# Determination of the biaxial strain in the (110) plane required for a target band gap in SrF2 (fluorite)

The band gap of SrF2 (fluorite) was calculated with VASP at the PBEsol level for several values of the biaxial strain in the (110) plane, until a value of 6.757 eV was reached within 0.010 eV. No runs are possible at settings other than -1.2, 0, +1.2 and +2.4 %.

A first run at 0 % gave 6.842 eV. The first result is above the target, so a second point at +2.4 % was calculated to find the direction of change. A value of 6.657 eV was obtained. A linear estimate from the previous two runs suggests +1.1 %. Accordingly, +1.2 % was chosen as the nearest available setting, yielding 6.751 eV. The deviation from the target of 6.757 eV is smaller than the tolerance, and the search was stopped at this point.

All runs described above are listed in the following table in the order in which they were performed.

| strain (%) | band gap (eV) |
|---|---|
| 0 | 6.842 |
| 2.4 | 6.657 |
| 1.2 | 6.751 |